## Determination of the biaxial strain in the (001) plane at which Cu2HgGeS4 (I-42m) attains a given band gap

At what biaxial strain in the (001) plane does the band gap of Cu2HgGeS4 (I-42m) come to 0.835 eV? A result within 0.010 eV is accepted, and each run is made with HSE03 in the unnamed code. Before the values were computed, the structures were relaxed with r2SCAN. It is assumed that runs are possible at 0, +0.75, +1.5 and +2.25 % and at no other settings.

At 0 %, the calculation yields 0.910 eV.

A result that is too high was obtained at the extreme setting used first. Hence only the settings on the remaining side need be considered. With +1.5 %, the value 0.766 eV is found.

A straight line through the last two runs reaches the target at about +0.78 %. The nearest available setting is +0.75 %, which gives 0.837 eV.

This value is accepted, as it lies within the tolerance of the target.